The target was a Fermi velocity of 2.61 ×10⁵ m/s, within 0.20 ×10⁵ m/s, and the candidates were 9 crystals that contain phosphorus. I calculated them one at a time with revPBE in SIESTA 5.4.2. The mean nearest-neighbour distance of each candidate was already known from earlier calculations:

| candidate | mean nearest-neighbour distance (Å) |
|---|---|
| CoNiPCl (P3m1) | 2.241 |
| NbP (WC type) | 2.557 |
| TaP (WC type) | 2.549 |
| MoP (WC type) | 2.471 |
| TaNbP2 (P3m1) | 2.425 |
| MgGeBiP (R3m) | 2.644 |
| GaSbP2 (P-4m2) | 2.525 |
| CoNiPBr (P3m1) | 2.273 |
| WP (WC type) | 2.478 |

I relied on a trend seen in earlier results for crystals that contain phosphorus: a larger mean nearest-neighbour distance mostly came with a higher Fermi velocity.

The search began with WP, for which I got 6.50 ×10⁵ m/s.

The result was above the target, so the next candidate needed a smaller mean nearest-neighbour distance. I chose CoNiPCl (2.241 Å), which gave 2.65 ×10⁵ m/s.

That matched the target of 2.61 ×10⁵ m/s within the tolerance, which made this crystal the answer.